Runs with rev-vdW-DF2 in VASP were used to locate the pressure at which the lattice parameter c of MgSnTe2 (P-6m2) equals 17.83 Å to within 0.03 Å. The set of possible settings is fixed: 0, 1, 2 and 4 GPa.

The first run is at 2 GPa and gives 17.21 Å. So far the value is too low. The next setting follows from the fact that pressure usually shortens the lattice parameters, which points to 0 GPa. Its result is 17.83 Å. That is within the tolerance, so the search stops here.